For ZrO2 (P2_1/c), the biaxial strain in the (010) plane giving a strain normal to the plane of -0.7 % within 0.1 % is located with PBEsol calculations in Quantum ESPRESSO 7.5. Calculations are available only at -1.6, -0.8, +0.8 and +1.6 %.

The calculation at -0.8 % comes first and gives 0.6 %.

The value so far is too high. Since a crystal that is stretched in a plane usually gets thinner across it, the next setting is +0.8 %, which gives -0.7 %. This is within tolerance of the target, and the search ends.